**Screening of sheets that contain tin for a given minimum direct gap**

Calculations with PBEsol in GPAW 26.7.0 are used to find which of 10 sheets that contain tin has a minimum direct gap of 0.256 eV to within 0.040 eV, treating one candidate at a time. For each candidate, the mean nearest-neighbour distance has already been calculated. The values are as follows.

| candidate | mean nearest-neighbour distance (Å) |
|---|---|
| Sn4TeSeS2 | 2.66 |
| Hf2SnS6 | 2.51 |
| Pt2SnTeSe3S2 | 2.48 |
| Ge5SnSe3S3 | 2.46 |
| SnPbSe2 | 2.72 |
| Hf2PtSnS8 | 2.48 |
| Ge5SnSe3O3 | 2.09 |
| ZrTiSn2Se8 | 2.60 |
| Pt4SnSe10 | 2.51 |
| HgSnBi4Te8 | 3.00 |

Earlier results show a trend for sheets that contain tin: those with a larger mean nearest-neighbour distance mostly have a smaller minimum direct gap. Candidates are chosen with this in mind.

For ZrTiSn2Se8, the first candidate, the result is 0.498 eV.

Because the result lies above the target, the choice falls on a crystal with a larger mean nearest-neighbour distance, namely SnPbSe2 (2.72 Å). The calculated value is 1.472 eV.

Against the expected tendency, SnPbSe2 takes the result further from the target. The mean nearest-neighbour distance evidently does not determine the outcome alone, and the search goes on. To bring the result down, a candidate with a larger mean nearest-neighbour distance is needed. The next calculation is for HgSnBi4Te8, with a mean nearest-neighbour distance of 3.00 Å, and gives 0.262 eV.

The target is met by HgSnBi4Te8, with 0.262 eV, after three runs.